We have 12 crystals that contain tantalum and want the one with a formation energy of -0.308 eV/atom, allowing 0.040 eV/atom. The formation energy is calculated with PBEsol in VASP 6.6.1 for one candidate at a time.

For each candidate, the volume per atom is known from earlier calculations, as shown in the table.

| candidate | structure | volume per atom (Å³) |
|---|---|---|
| ScTaInC | P6_3mc | 16.3 |
| Ti2TaPtSi4 | Pmmm | 14.5 |
| TiTa2W2C5 | Imm2 | 10.5 |
| TaWSi2Ge2 | P4/mmm | 14.6 |
| LiTaTlP3 | Ama2 | 19.0 |
| TiTaNb2Re4 | P2_1/m | 15.6 |
| TaGaAs | C2 | 15.9 |
| TaInN2O | C2/m | 12.1 |
| TaNbCu2O6 | R-3 | 10.9 |
| Ta2NbAl2W3 | C2 | 16.1 |
| Ti3Ta3Si2C4 | P3m1 | 12.2 |
| Ta3Cr5 | P4/mmm | 13.6 |

We pick candidates with one trend in mind. In earlier results for crystals that contain tantalum, a larger volume per atom mostly came with a higher formation energy. First we calculate Ta2NbAl2W3 and obtain -0.114 eV/atom. The value is too high, so we choose TiTaNb2Re4, which has a smaller volume per atom of 15.6 Å³. The calculation gives -0.222 eV/atom. Since we are above the target, we move to a smaller volume per atom and try TaWSi2Ge2, with a volume per atom of 14.6 Å³. This gives -0.310 eV/atom. At -0.310 eV/atom, the result for TaWSi2Ge2 meets the target of -0.308 eV/atom. In total, three runs were made.